We look for a Fermi velocity of 5.726 ×10⁵ m/s, within 0.300 ×10⁵ m/s, among 12 crystals that contain indium. The Fermi velocity is calculated with PBEsol in GPAW, one candidate at a time. From earlier calculations, each candidate has a known mean nearest-neighbour distance. The table collects them.

```
candidate     structure  mean nearest-neighbour distance (Å)
InNiSn     half-Heusler                               2.6541
Li2InCd         Heusler                               2.8508
InAuS2             P3m1                               2.4607
InCo2Cu              Cm                               2.4824
In2SbP             R-3m                               2.8039
In2NiAg         Heusler                               2.8093
InCuPt2          P4/mmm                               2.7535
ZrInNi2         Heusler                               2.6952
InAu2Sn          P4/mmm                               3.0031
InBi          CsCl type                               3.3056
InP           NiAs type                               2.7424
In2PN            P4/mmm                               2.5449
```

We can lean on earlier results for crystals that contain indium. In those, crystals with a larger mean nearest-neighbour distance mostly had a higher Fermi velocity. The choice follows this trend.

The first candidate is In2NiAg. Its Fermi velocity comes out as 10.022 ×10⁵ m/s. The result is too high. We move to a smaller mean nearest-neighbour distance and take InCo2Cu (2.4824 Å). It gives 2.329 ×10⁵ m/s. The linear estimate from the last two results is a mean nearest-neighbour distance of about 2.6267 Å. InNiSn, at 2.6541 Å, is the nearest one left. Its result is 9.431 ×10⁵ m/s. Using a straight line through the last two results, we aim for a mean nearest-neighbour distance near 2.5645 Å. The best match left is In2PN, at 2.5449 Å. It gives 5.173 ×10⁵ m/s. So far the results point to a window. The wanted crystal should have its mean nearest-neighbour distance between 2.5449 Å and 2.6541 Å. That follows from the data and from the rule we searched by. But no untried candidate sits in that window, so the search closes empty. Closest so far: In2PN, with 5.173 ×10⁵ m/s.